# A crystal with a chosen formation energy, picked from crystals of space group Imm2

Target: a formation energy of -0.3656 eV/atom, within 0.0400 eV/atom. Candidates: 12 crystals of space group Imm2. Each is calculated in turn with PET-OMAD-S+D3(BJ) in UPET 0.3.1.

Volume per atom for each candidate, from earlier calculations:

\begin{tabular}{lr}
\hline
candidate & volume per atom (Å³) \\
\hline
GaIn2AsN2 & 17.01 \\
Al3AsP2 & 20.67 \\
Al3In2As5 & 24.11 \\
Ga2In3AsP4 & 23.05 \\
AlGa2As3 & 22.11 \\
WMo3S8 & 16.34 \\
ZnHg2Te3 & 31.02 \\
GaIn2As3 & 25.48 \\
YScGaN3 & 11.47 \\
AlGaInAs3 & 23.78 \\
Al2In5As6P & 25.42 \\
Zn3SeS2 & 19.61 \\
\hline
\end{tabular}

In earlier data on crystals of space group Imm2, candidates whose volume per atom is larger mostly also have a formation energy that is higher. The next pick relies on this.

ZnHg2Te3 is calculated first. It gives -0.1283 eV/atom. This is too high. The next candidate is GaIn2As3, whose volume per atom is smaller, at 25.48 Å³. It gives -0.1646 eV/atom. That is too high. So the next candidate has a smaller volume per atom: AlGa2As3, with 22.11 Å³. It gives -0.2929 eV/atom. A straight line through the last two results puts the target at a volume per atom of about 20.20 Å³. Of the candidates left, Al3AsP2 comes nearest, with 20.67 Å³. It gives -0.4592 eV/atom. No match found. Going by the results so far and the search rule, the wanted crystal should have a volume per atom from 20.67 Å³ to 22.11 Å³. No untried candidate has a volume per atom in this range. The closest result was -0.2929 eV/atom, for AlGa2As3.